The Debye temperature of crystals of space group P4/nmm that contain antimony: finding a match to a target

With PBEsol in VASP 6.6.1, the Debye temperature of 9 crystals of space group P4/nmm that contain antimony is calculated in turn to find one within 4.0 K of 254.0 K.

The table lists the volume per atom of each candidate from earlier calculations.

| candidate | volume per atom (Å³) |
|---|---|
| YAgSb2 | 23.45 |
| CsCdSb | 35.36 |
| RbCdSb | 33.15 |
| LiBeSb | 17.57 |
| KCdSb | 31.17 |
| LaAuSb2 | 25.28 |
| NaCdSb | 26.83 |
| LaAgSb2 | 25.51 |
| LaCuSb2 | 24.01 |

Among crystals of space group P4/nmm that contain antimony, a larger volume per atom mostly goes with lower values of Debye temperature, according to earlier results. The search uses this.

First comes LiBeSb, which gives 293.6 K. This is more than the target, which points toward a larger volume per atom. LaCuSb2, with 24.01 Å³, gives 245.3 K. The last two results, joined by a straight line, suggest a volume per atom of about 22.85 Å³. Among the rest, YAgSb2 (23.45 Å³) is nearest. It gives 256.6 K. The search therefore ends here with the crystal sought.